The question is simple to state: what thickness of a film with (110) faces gives GaAs (zinc blende) an ionisation energy of 5.624 eV, to within 0.007 eV? Calculations with PBE0@PBE in GPAW 26.7.0 provide the answer. For the structures themselves I relied on a prior relaxation with PBE. I can only run the calculation at the following settings: 4.1, 8.1, 12.2 and 16.3 Å.

My first run is at 4.1 Å. The result is 5.986 eV. Since I began at an extreme setting and the value was too high, every remaining candidate lies on one side of it. I therefore move to 12.2 Å and obtain 5.625 eV. This is within the tolerance, so the search ends here.